Choosing the biaxial strain in the (0001) plane to tune the volume per atom of SiGe5N8 (R-3m)

Using UPET and PET-OMat-S+D3(BJ), we sought the biaxial strain in the (0001) plane at which the volume per atom of SiGe5N8 (R-3m) comes to 9.225 Å³, with a tolerance of 0.050 Å³. The possible settings are -3, -1.5, 0, +1.5 and +3 %, and no others.

The run at 0 % comes first and gives 9.700 Å³. So far the result is too high, and stretching a crystal usually gives it more volume. The search therefore moves to −1.5 %, with 9.435 Å³. From a straight line through the last two runs, the estimate is −2.7 %. The run at −3 %, nearest to it, gives 9.194 Å³. That is within tolerance, so no further run is needed. The search took three runs.